The question here is at which biaxial strain in the (001) plane the strain normal to the plane of Ba2SnPbO6 (P4/mmm) reaches 0.60 %, within 0.06 %. It is answered with PBEsol calculations in GPAW. For this question the available runs cover -1, -0.5, +0.5 and +1 % only.

The search begins at +0.5 %, where the result is -0.27 %. Given that a crystal that is stretched in a plane usually gets thinner across it, a result that is too low calls for a move toward -0.5 %. The run there gives 0.28 %. Taking a straight line through the previous two runs, the target falls at about -1.08 %, and the closest setting that can be used, -1 %, produces 0.57 %. This result lies within the tolerance, and the search ends.